# Lattice parameter a of In2Ag (R3m) as a function of pressure

At which pressure does the lattice parameter a of In2Ag (R3m) reach 3.298 Å, within 0.003 Å? Calculations with PET-MAD-S 1.6 in UPET answer this. Values are available at 0, 0.5, 1, 1.5 and 2 GPa. Other settings have no entries.

The first run, at 0 GPa, gives 3.388 Å. The last value was too high. It is known that pressure usually shortens the lattice parameters. The next run therefore uses 1 GPa, and the result is 3.322 Å.

The last two runs give a linear estimate of about 1.36 GPa. The next run is at 1.5 GPa, the nearest available setting. It gives 3.304 Å. The last step helped, but not enough. Next is 2 GPa. It gives 3.290 Å. The search ends without a match. The target, 3.298 Å, falls between the results for 1.5 GPa and 2 GPa. These are neighbouring settings, but neither is close enough. 1.5 GPa comes closest, at 3.304 Å. Linear interpolation puts the target near 1.71 GPa.

The table below lists all runs described above, in the order they were made.

| pressure (GPa) | a (Å) |
|---|---|
| 0 | 3.388 |
| 1 | 3.322 |
| 1.5 | 3.304 |
| 2 | 3.290 |